Finding the biaxial strain in the (010) plane that gives AlGaIn6S8 (Amm2) a target minimum direct gap

Question: at which biaxial strain in the (010) plane does the minimum direct gap of AlGaIn6S8 (Amm2) reach 1.778 eV, within 0.002 eV? Calculations with GLLB-SC in GPAW answer it. The structures were relaxed beforehand with r2SCAN, a different method. Runs are possible only at -2.4, -1.2, 0, +1.2 and +2.4 %.

At 0 %, the first run gives 1.774 eV. That is too low, and one run does not show which way to go, so a second run follows at +1.2 %: 1.786 eV. Between the neighbouring settings 0 % and +1.2 % the result crosses the target 1.778 eV, yet both miss the tolerance. 0 % is the closest, at 1.774 eV, and a straight line between the two results meets the target at roughly +0.4 %.